# Candidates from crystals of space group I-4m2 with a target volume per atom

One candidate at a time, the volume per atom of 8 crystals of space group I-4m2 is calculated with SCAN in VASP until one comes to 22.9 Å³, within 0.3 Å³. Each candidate's mean atomic mass is available in advance, as listed here.

```
candidate	mean atomic mass (u)
Si4Ge2SnC3	41.2
SiPb	117.6
CsAlF4	39.3
SiGe	50.4
SiSn	73.4
Al2InAs3	65.6
KGaF4	30.8
ZrHfGe2O8	45.2
```

For crystals of space group I-4m2, previous results link a higher mean atomic mass to a larger volume per atom in most cases, which informs the next choice. The search starts with KGaF4, which gives 15.3 Å³. Too low. The next choice is SiSn, whose mean atomic mass is higher at 73.4 u. It yields 21.5 Å³. The result falls short of the target. Next is a crystal with a higher mean atomic mass, SiPb (117.6 u), which gives 23.8 Å³. The search ended without a match. The wanted crystal should have a mean atomic mass between 73.4 u and 117.6 u. None of the untried candidates lies in this interval. Closest: SiPb, with 23.8 Å³.